# Search for the strain along [11-20] under uniaxial stress that yields a target band gap in Ni2PtTeO6 (R3)

The strain along [11-20] under uniaxial stress at which the band gap of Ni2PtTeO6 (R3) reaches 0.377 eV, within 0.004 eV, is determined from PBE calculations performed with VASP. The search was confined to the discrete settings -2.4, -1.6, -0.8 and 0 %.

An initial run at 0 % yields 0.436 eV. The value from the first run at an extreme setting was found to be too high, which left settings on one side only. −1.6 % was taken next and gave 0.380 eV. With this value, the target of 0.377 eV is reached within the tolerance after two runs, and the search was stopped.